Which of 15 crystals of space group P3m1 that contain phosphorus has an elastic constant C11 of 115.1 GPa, to within 4.0 GPa? We calculate the elastic constant C11 one candidate at a time with PET-OMAD-S in UPET 0.3.1.

The table below lists the formation energy of each candidate, taken from earlier calculations.

| candidate | formation energy (eV/atom) |
|---|---|
| AlGaBP3 | -0.241 |
| GaInBP3 | -0.033 |
| Al2Pt4P3I3 | -0.349 |
| Al2B6AsP7 | -0.224 |
| In2AuP3 | -0.003 |
| AlBP2 | -0.209 |
| In3AsP2 | -0.196 |
| Al3In3P2N4 | -0.359 |
| GaInSbP3 | 0.052 |
| Al5BPN5 | -1.263 |
| AlIn4BP6 | -0.069 |
| In4B2Sb3P3 | 0.115 |
| Al2SbP | -0.267 |
| AlTlPt4P3I3 | -0.295 |
| Ga3AsP2 | -0.366 |

Earlier results for crystals of space group P3m1 that contain phosphorus show that those with a higher formation energy mostly have a lower elastic constant C11. This guides the choice of candidates.

1. The search begins with AlGaBP3. Its calculated elastic constant C11 is 163.7 GPa.
2. The result is above the target. Next is GaInBP3, with a higher formation energy of -0.033 eV/atom, which gives 130.3 GPa.
3. A straight line through the last two results puts the target at a formation energy of about 0.062 eV/atom. Of the crystals left, GaInSbP3 comes nearest, at 0.052 eV/atom, and gives 88.2 GPa.
4. From the last two results, a linear estimate suggests a formation energy of about -0.002 eV/atom. We take In2AuP3, the nearest remaining crystal at -0.003 eV/atom, and get 112.8 GPa.

The search ends here, since this crystal is the one sought.